**Search over share of Cd replaced by Zn for a given mean nearest-neighbour distance of HgCdTe2 (P3m1)**

Which share of Cd replaced by Zn brings the mean nearest-neighbour distance of HgCdTe2 (P3m1) to 2.722 Å, within 0.004 Å? Calculations with PBEsol, done in VASP 6.6.1, settle this. Only the settings 0, 25, 50, 75 and 100 % can be computed.

The search starts at 50 %. The result is 2.735 Å. The value is too high. One run does not show the direction. A second run at 25 % gives 2.768 Å. The direction was wrong. The next run is at 75 %. Result: 2.724 Å. The target 2.722 Å is met within the tolerance. The search ends here.